**Search for a target electron affinity among films that contain germanium**

The electron affinity of 10 films that contain germanium is calculated one candidate at a time, with PBEsol in Quantum ESPRESSO, until one comes within 0.060 eV of 3.545 eV. The band gap of each candidate, known from earlier calculations, is listed in the following table.

```
candidate          crystal structure              film  band gap (eV)
Ge3C(11-20)                      R3m             3.6 Å          0.488
MgGeN2(010)                   Pna2_1             6.6 Å          2.039
Si2Ge(010)                      Imma  11.7 Å, H-capped          0.760
Ge5Te2Se2S(11-20)                R3m             8.0 Å          0.566
HfGeTe4(110)                  Cmc2_1             7.7 Å          0.620
Sc2HfGeO7(010)                    Cm             8.8 Å          4.003
Cs2GeCl6(111)                  Fm-3m            11.8 Å          2.306
K2Ge2Pb2O7(10-10)                P-3            10.0 Å          2.478
Ge3Sn(11-20)                     R3m   4.2 Å, H-capped          1.598
CaGeN2(110)                    I-42d             5.7 Å          1.766
```

Previous results for films that contain germanium show band gap and electron affinity varying in opposite directions in most cases, those with a larger band gap having a smaller electron affinity. This was used to direct the search. The first candidate is CaGeN2(110), with a calculated electron affinity of 2.635 eV. The value falls short of the target. The next candidate therefore has a smaller band gap: Ge3C(11-20), at 0.488 eV, which gives 4.185 eV. From the last two results, a linear estimate gives a band gap of roughly 1.016 eV. The nearest remaining candidate, Si2Ge(010), has 0.760 eV and gives 3.667 eV. The value exceeds the target. The next candidate therefore has a larger band gap: Ge3Sn(11-20), at 1.598 eV, which gives 3.304 eV. Within the set of candidates, the search produced no match. According to the results and the rule governing the search, a band gap between 0.760 eV and 1.598 eV would be required. No untried candidate has a value in this interval. The result closest to it was 3.667 eV, for Si2Ge(010).